### A wanted surface energy among films that contain magnesium: search notes

I look among 9 films that contain magnesium for one with a surface energy of 1.5 J/m², to within 0.1 J/m². Each candidate is calculated in turn with PET-OMat-S in UPET 0.3.1. Table of mean nearest-neighbour distance for the candidates, taken from earlier calculations:

| candidate | crystal structure | film | mean nearest-neighbour distance (Å) |
|---|---|---|---|
| CaMgSi(001) | Pnma | 16.5 Å | 2.812 |
| MgZn3Se2S2(11-20) | P3m1 | 6.0 Å | 2.369 |
| Mg2InCuS4(100) | I-42m | 14.0 Å | 2.398 |
| MgHg2(110) | I4/mmm | 5.5 Å | 2.969 |
| MgZrO3(11-20) | R3c | 10.7 Å | 2.017 |
| CaMgSi2Ge2(11-20) | R3m | 3.8 Å | 2.536 |
| Mg2Zn(10-10) | P-62m | 13.9 Å | 2.840 |
| MgAlB4(100) | Immm | 4.6 Å | 1.913 |
| MgTe2(110) | Pa-3 | 12.4 Å | 2.830 |

I go by a trend from earlier results for films that contain magnesium: the ones with a larger mean nearest-neighbour distance mostly have a lower surface energy.

Run 1 is CaMgSi2Ge2(11-20), giving 0.7 J/m². That is below the target. I move to a smaller mean nearest-neighbour distance and take MgZrO3(11-20) (2.017 Å), which gives 1.4 J/m². This is the crystal sought. Search finished after two runs.